Selection among crystals of three elements by band gap

Among 10 crystals of three elements, which one has a band gap of 4.1 eV, to within 0.2 eV? Candidates are calculated one after the other with SCAN in VASP. All calculations were performed on structures that had been relaxed beforehand with PBEsol.

The following table lists the candidates and their known mean atomic mass.

| candidate | structure | mean atomic mass (u) |
|---|---|---|
| Ta3NbO10 | Cm | 56.8 |
| VAgTe2 | R-3m | 103.5 |
| Rb4ICl3 | Pm-3m | 71.9 |
| LaAlO3 | I4/mcm | 42.8 |
| Fe3Ni2Pt | Cmmm | 80.0 |
| HfMoO5 | Pm | 50.6 |
| WMo2Si6 | C222 | 60.5 |
| Si3N2O3 | Cmc2_1 | 20.0 |
| HfNb3N4 | R-3m | 64.2 |
| HfVO4 | Pmn2_1 | 48.9 |

Earlier results for crystals of three elements show that those with a higher mean atomic mass mostly have a smaller band gap. This relation is used to guide the choice of candidates.

The first calculation is carried out for Ta3NbO10 and yields a band gap of 2.3 eV.

This is too low, so a crystal with a lower mean atomic mass is chosen next: LaAlO3, with a mean atomic mass of 42.8 u. It gives 4.1 eV.

This crystal is therefore the one sought, and the search ends after two runs.